Among 14 crystals of space group Immm that contain germanium, we look for one whose formation energy comes to -0.53 eV/atom within 0.08 eV/atom, calculating the formation energy with r2SCAN in VASP for one candidate after another. Previous calculations have already established the volume per atom of the candidates, and these values are listed here.

| candidate | volume per atom (Å³) |
|---|---|
| CrGe2SeS2 | 19.27 |
| HfSi2GeO8 | 9.36 |
| Ge2SnTe3 | 28.47 |
| SiGeSn2O8 | 10.30 |
| Ta2SiGe | 16.16 |
| TiGe2 | 15.98 |
| Ge2PbTe3 | 29.42 |
| Ge2PbS3 | 22.07 |
| CrGe2S3 | 18.44 |
| CrGe2Se3 | 21.03 |
| Ta2AlGe | 16.58 |
| Ti2SiGe | 15.24 |
| Ge2PbSe3 | 24.71 |
| Zr2SiGe | 18.86 |

Previous calculations on crystals of space group Immm that contain germanium indicate that the formation energy is mostly higher where the volume per atom is larger. This relation, limited to crystals of space group Immm that contain germanium, is used to choose the next candidate.

A first calculation, for CrGe2S3, gives -0.36 eV/atom. As the last result is too high, we move to Ta2AlGe, whose volume per atom is smaller at 16.58 Å³, and obtain -0.15 eV/atom. With Ta2AlGe the result moves away from the target rather than towards it. The volume per atom is thus not all that matters, though it still guides the further search. To bring the result down, a crystal with a smaller volume per atom is chosen, namely Ti2SiGe at 15.24 Å³, and it yields -0.49 eV/atom. With this value inside the tolerance, the crystal in question has been found.